Finding the right biaxial strain in the (0001) plane for a chosen density in C (R-3m)

Calculations with r2SCAN+rVV10, run in VASP, are used here to find the biaxial strain in the (0001) plane that brings the density of C (R-3m) to 2.376 g/cm³ within 0.008 g/cm³. Not every setting is open to calculation. Runs can be carried out at -3, -2, -1 and 0 % only.

The first run, at -1 %, gives 2.271 g/cm³. It is well established that stretching a crystal usually lowers its density. Given that the current value is too low, -2 % is the natural next choice, and it yields 2.324 g/cm³. A linear estimate puts the target at about -3.0 %. With -3 % as the closest available setting, the calculation returns 2.380 g/cm³. This lands close enough to the target of 2.376 g/cm³, and the search stops there.